At which thickness of a film with (11-20) faces does the electron affinity of ScTlS2 (P6_3/mmc) come to 2.99 eV, within a tolerance of 0.02 eV? This is established through calculations with PBE using CP2K. Only the settings 3.8, 5.7, 7.6 and 9.5 Å are accessible to calculation.

The first run, at 9.5 Å, gives 2.82 eV.

At the limit of the range the value obtained was lower than required. The search therefore moves inward to 5.7 Å, for which the calculation gives 2.99 eV.

With this result the target of 2.99 eV is met within the tolerance, and the search is complete.